At which pressure does the lattice parameter b of ZrHf (Cmmm) reach 5.15 Å, within 0.01 Å? Calculations with PET-OMAD-S in UPET 0.3.1 answer this. Only a discrete set of settings can be examined here, namely 0, 1.5, 3 and 4.5 GPa.

A first calculation at 0 GPa yields 5.25 Å. The value so far is too high. Since pressure usually shortens the lattice parameters, the next setting lies on the side that corrects this, and it is 3 GPa. It gives 5.18 Å. A linear estimate from the last two runs places the target near 4.3 GPa. We take the nearest available setting, 4.5 GPa, and obtain 5.15 Å. The result meets the target of 5.15 Å within the tolerance, which ends the search after three runs.